### Which of the crystals of space group Amm2 has the wanted density

Here are 8 crystals of space group Amm2. We want one whose density comes to 7.43 g/cm³, within 0.20 g/cm³. Candidates are calculated one after another with PBEsol in the unnamed code.

Before any calculation, the mean atomic mass of every candidate is at hand:

```
candidate   mean atomic mass (u)
Al4SiSnO10                    26
Fe4CoNi2Pd                    63
NbGaPb2O6                     67
LiZr2FeO6                     34
KZr2FeO6                      37
ZrTiPb2O6                     65
HfTa3CN3                      97
NaZr2FeO6                     36
```

Among crystals of space group Amm2, a higher mean atomic mass usually goes with a higher density. The search uses this as a guide.

The first candidate is HfTa3CN3. Its density comes out at 14.83 g/cm³.

The result is too high. The next pick is KZr2FeO6, with a lower mean atomic mass of 37 u. It returns 4.44 g/cm³.

The result falls short. We turn to a crystal with a higher mean atomic mass: Fe4CoNi2Pd, at 63 u. Its result is 9.16 g/cm³.

What the search needed was a crystal with a mean atomic mass between 37 u and 63 u. Both the results so far and the rule guiding the search point to that range. Among the candidates not yet tried, none lies inside it. Fe4CoNi2Pd came nearest, with 9.16 g/cm³.